Volume per atom of TiMoTe2S2 (P-6m2) versus biaxial strain in the (0001) plane: search for a target value

We search for the biaxial strain in the (0001) plane that brings the volume per atom of TiMoTe2S2 (P-6m2) to 20.884 Å³, within 0.020 Å³, using LDA calculations in CP2K 2026.2. Only the settings 0, +0.5, +1 and +1.5 % are accessible to the calculations.

The first run, at +0.5 %, gives 20.790 Å³. Because stretching a crystal usually gives it more volume, a value that is too low points to the next setting, +1.5 %. It gives 20.983 Å³. A straight line through the last two runs reaches the target at about +0.99 %. The nearest available setting, +1 %, gives 20.878 Å³. This satisfies the target within tolerance, and the search ends.